The lattice parameter c of NaHf2BiO6 (P4/mmm) is to be brought to 7.984 Å, within 0.010 Å, by choosing the pressure. The calculations use UPET with PET-OMAD-S. Calculations can be done at 0, 5, 10 and 20 GPa and at no other setting.

At 0 GPa, the first run gives 8.177 Å. It is known that pressure usually shortens the lattice parameters. With the current value too high, the search continues at 10 GPa, which yields 8.065 Å. A linear estimate from the last two runs puts the target at about 17.2 GPa. The nearest available setting, 20 GPa, gives 7.979 Å. This is within the tolerance, and the search ends.